Screening crystals of space group Pmmm that contain palladium by maximum atomic spin moment

Which of 16 crystals of space group Pmmm that contain palladium has a maximum atomic spin moment of 3.7 μB, within 0.1 μB? The maximum atomic spin moment is calculated with PBEsol in VASP, one candidate at a time. For each candidate, the density of states near the Fermi level from earlier calculations is as follows:

| candidate | DOS within 0.2 eV of the Fermi level (states/eV per atom) |
|---|---|
| FeCoAuPd | 0.864 |
| Co4PdPt3 | 1.130 |
| NiPd2Pt2Ge | 0.875 |
| FePd2Pt | 0.974 |
| FeCoPdIr | 1.128 |
| AlFePdRh | 0.850 |
| MnFe3Pd2Pt2 | 1.135 |
| FeCo2Pd | 0.965 |
| Fe2Ni4PdPt | 0.834 |
| MnFeNi3Pd3 | 0.688 |
| Co2NiPd | 1.162 |
| CoPd | 0.959 |
| FePd3 | 0.786 |
| Mn2Ni4AuPd | 0.864 |
| Co2PdPt | 1.165 |
| FeNiPdRh | 0.813 |

Within crystals of space group Pmmm that contain palladium, earlier results indicate that the maximum atomic spin moment is mostly smaller where the density of states near the Fermi level is higher. This guides which candidate comes next.

1. For FePd3, the first candidate, the maximum atomic spin moment comes out as 3.1 μB.
2. This is too low, so the next candidate has a lower density of states near the Fermi level: MnFeNi3Pd3, at 0.688 states/eV per atom. It gives 3.7 μB.

This is the crystal the search was looking for.